Finding the biaxial strain in the (001) plane that gives ZrO2 (P4_2/nmc) a target volume per atom

I searched for the biaxial strain in the (001) plane at which the volume per atom of ZrO2 (P4_2/nmc) comes to 12.154 Å³, with a tolerance of 0.050 Å³, running PBE in VASP 6.6.1. Keep in mind that I can only compute at 0, +1.2, +2.4 and +3.6 %.

My first run was at 0 %, which gives 11.550 Å³. At this point the value is too low. Since stretching a crystal usually gives it more volume, I moved to +1.2 %, which gave 11.774 Å³. From a linear estimate on the last two runs, the target should be at about +3.2 %. I went with +3.6 %, the nearest option, and it gives 12.245 Å³. The results at +1.2 % and +3.6 % are on either side of the target, so I picked +2.4 % in between and got 12.008 Å³. The target of 12.154 Å³ lies between the results for +2.4 % and +3.6 %, which are neighbouring settings, but neither result is within the tolerance. The closer one is +3.6 %, with 12.245 Å³. A straight line between the two results reaches the target at about +3.1 %.